The aim of this series is to determine at which biaxial strain in the (0001) plane the density of CuHClF (R3m) reaches 2.877 g/cm³, within 0.007 g/cm³. Calculations with PBE+D3(BJ) in the unnamed plane-wave code are used to answer this. Only the settings -1, 0, +1 and +2 % are open to calculation in the present work.

The initial run was made at 0 % and produced 2.834 g/cm³.

The value obtained so far is too low. Since stretching a crystal usually lowers its density, the next run was made at −1 %, which gives 2.881 g/cm³.

The tolerance is met, and the search is accordingly closed.